This entry follows a search through 11 crystals that contain magnesium for a density of 2.878 g/cm³, within 0.100 g/cm³. Each candidate is calculated in turn with PBE, using Quantum ESPRESSO 7.5.

The candidates and their known values of mean atomic mass are listed below.

| candidate | mean atomic mass (u) |
|---|---|
| Mg2HgSn2S5 (I4/mmm) | 64.7 |
| MgP2O6 (C2/c) | 20.2 |
| NaMgBO3 (C2/c) | 17.7 |
| MgTiIn2N4 (P-6m2) | 44.7 |
| MgZnSeS (Pm) | 50.2 |
| MgHg2Te2Se (I-4m2) | 126.6 |
| Mg2Sn (P6_3/mmc) | 55.8 |
| MgCdO2 (P3m1) | 42.2 |
| Ba3MgS4 (Pm-3m) | 70.6 |
| Mg6SiGe2 (Immm) | 35.5 |
| La3Mg3GaTl2 (P-6) | 107.6 |

In earlier results for crystals that contain magnesium, the ones with a higher mean atomic mass have mostly had a higher density too. We use this to pick the next candidate. A first calculation for Mg2Sn gives a density of 4.004 g/cm³. Too high. We move to a lower mean atomic mass and try MgP2O6 (20.2 u), which gives 2.852 g/cm³. That fits, so the search stops with this crystal.